The lattice parameter c of VCo2NiSi2 (Pmn2_1) is to be brought to 6.832 Å, within 0.003 Å. The required pressure is found by runs with PBE, done in GPAW. Only the settings 0, 2, 4 and 6 GPa are available for runs.

The first run is made at 4 GPa. It gives 6.808 Å. The present value is too low. The side to search is set by a known relation: pressure usually shortens the lattice parameters. Accordingly 2 GPa is used. It yields 6.823 Å.

The last two runs are joined by a straight line. It meets the target at about 0.8 GPa. At 0 GPa, the nearest setting, 6.839 Å is found. No setting meets the tolerance. The target of 6.832 Å lies between the results of 0 GPa and 2 GPa, which are neighbours among the available settings. Neither result is close enough. The nearest is obtained with 0 GPa, at 6.839 Å. A straight line between the two results reaches the target at about 0.9 GPa.

For reference, the runs are tabulated below in the sequence in which they were performed.

<table>
<tr><th>pressure (GPa)</th><th>c (Å)</th></tr>
<tr><td>4</td><td>6.808</td></tr>
<tr><td>2</td><td>6.823</td></tr>
<tr><td>0</td><td>6.839</td></tr>
</table>